## Searching over biaxial strain in the (001) plane for a target volume per atom in MgO2 (Pa-3)

The task is to find the biaxial strain in the (001) plane at which MgO2 (Pa-3) has a volume per atom of 9.30 Å³. A result within 0.01 Å³ counts. We use PBEsol in VASP. The available settings are -1.5, -1, -0.5 and 0 %. No values in between can be computed here.

We begin with a run at 0 %. It returns 9.43 Å³.

So far the value is too high. Since stretching a crystal usually gives it more volume, the search moves to -0.5 %. That run gives 9.36 Å³.

From a straight line through the last two results, we expect the target near -0.93 %. The nearest setting on offer is -1 %. There we get 9.30 Å³.

That is within the tolerance, so the search ends.